## Selection by formation energy among crystals that contain gallium

Among 10 crystals that contain gallium, the one with a formation energy of −0.299 eV/atom, within 0.030 eV/atom, is sought. Candidates are calculated one after another with PBE, using VASP 6.6.1. The table below lists the volume per atom of each candidate as obtained in earlier calculations.

```
candidate,volume per atom (Å³)
Al3GaSb3As (R3m),28.46
AlGa4Sb5 (R3m),30.06
Sc3Ga2InN6 (C2),11.28
YGa2Fe6Ge4 (Cmcm),14.02
Sc2GaBBi4 (P3m1),32.06
ZnAl3GaCdO8 (P-1),10.61
AlGa2In2As5 (R3m),26.04
Hf6GaSn (P-6m2),21.02
AlGaInB3P3N3 (P3),12.54
Lu3Ga8Fe3 (Immm),16.91
```

Among crystals that contain gallium, earlier calculations indicate that those with a larger volume per atom generally also have a higher formation energy, and the selection was made on this basis. Starting with Al3GaSb3As, the calculated value is −0.216 eV/atom. This result is too high, so a crystal with a smaller volume per atom is taken next: AlGa2In2As5, with 26.04 Å³. It gives −0.305 eV/atom. This crystal is therefore the one sought.